**Looking through crystals that contain aluminium for the right minimum direct gap**

This example shows how to search 13 crystals that contain aluminium for a minimum direct gap of 3.723 eV, to within 0.100 eV, by calculating the minimum direct gap of one candidate at a time with PBE+D3(BJ) in VASP 6.6.1. A separate method, PBEsol, was used to relax the crystal structures before these calculations were run. The table below lists the mean atomic mass of each candidate, which is already known.

\begin{tabular}{lrr}
\hline
candidate & structure & mean atomic mass (u) \\
\hline
Al2GaAs3 & Imm2 & 58.1 \\
AlGaIn2N4 & Cm & 47.8 \\
Na3AlP2 & Ibam & 26.3 \\
AlIn3P4 & Cm & 61.9 \\
Al4N3F3 & C2 & 20.7 \\
Al2GaAsP2 & Cm & 43.4 \\
Al4AsP3 & Cm & 34.5 \\
AlB2N3 & Cmc2\_1 & 15.1 \\
AlIn2As3 & Imm2 & 80.2 \\
AlInHgTe4 & I-4 & 121.8 \\
AlGaO3 & Cm & 28.9 \\
AlGaO3 & Pmn2\_1 & 28.9 \\
Al4C3 & R-3m & 20.6 \\
\hline
\end{tabular}

Among crystals that contain aluminium, a higher mean atomic mass has mostly gone with a smaller minimum direct gap in earlier results, and this helps us decide what to try next.

1. Our first calculation is for AlIn2As3, and it gives 0.390 eV.
2. That is too low, so we pick a crystal with a lower mean atomic mass: AlB2N3, whose mean atomic mass is 15.1 u. It gives 4.387 eV.
3. Fitting a straight line to the last two results, we expect the target near a mean atomic mass of 25.9 u. We try Na3AlP2, the nearest remaining candidate at 26.3 u, and get 1.624 eV.
4. A straight line through the last two results puts the target at a mean atomic mass of about 17.8 u. Of the crystals left, Al4C3 comes nearest, with 20.6 u, and it gives 1.995 eV.

Let us take stock after four runs. The results and the rule we followed both point to mean atomic mass between 15.1 u and 20.6 u for the crystal we are looking for. Unfortunately, no untried candidate lies in that window, and so we stop. For the record, AlB2N3 came closest, with 4.387 eV.